For Ba2ZrTiO6 (Pmm2), which strain along [001] under uniaxial stress gives a minimum direct gap of 2.64 eV within 0.01 eV? Calculations with PBEsol in VASP decide. Restriction: the setting is limited to -0.75, 0, +0.75 and +1.5 %.

First result, at +1.5 %, is 2.75 eV. Since the first run already sat at an end of the range and came out too high, every remaining candidate lies on one side of it. Next: +0.75 %. Result: 2.72 eV. Estimate (straight line, last two runs): -1.25 %. Available setting closest to it: -0.75 %, with 2.64 eV. The result lies within the tolerance around the target 2.64 eV. The search stops after three runs.